Which of the crystals of space group R-3m that contain phosphorus has the density we want

Goal: find, among 11 crystals of space group R-3m that contain phosphorus, a crystal with a density of 3.3 g/cm³, within 0.1 g/cm³. We run PBE in VASP 6.6.1 on one candidate at a time. The table below gives the mean atomic mass for all candidates, known in advance.

| candidate | mean atomic mass (u) |
|---|---|
| P3N2 | 24 |
| B2P | 18 |
| Ti2P3 | 38 |
| Sn3P2 | 84 |
| Sc3BP2 | 35 |
| B2P3 | 23 |
| Al2P3 | 29 |
| Na2P3 | 28 |
| Y2P | 70 |
| Ga2P3 | 46 |
| In3P | 94 |

Looking at earlier results for crystals of space group R-3m that contain phosphorus, we see that a higher mean atomic mass usually comes with a higher density. That tells us where to look.

Our first calculation is for Sn3P2, and it gives 5.7 g/cm³. Too high. Next is B2P, whose mean atomic mass is lower at 18 u, and it gives 2.8 g/cm³. From a straight line through the last two results, the target sits at about 29 u in mean atomic mass. Nearest of the remaining candidates is Al2P3 (29 u), which gives 3.0 g/cm³. A straight line through the last two results puts the target at a mean atomic mass of about 45 u. The closest remaining candidate is Ga2P3, at 46 u, and it gives 4.4 g/cm³. A linear estimate from the last two runs points to a mean atomic mass of around 33 u. So next is Sc3BP2, at 35 u, and the result is 3.3 g/cm³. That's within the tolerance of the target, so we have found our crystal.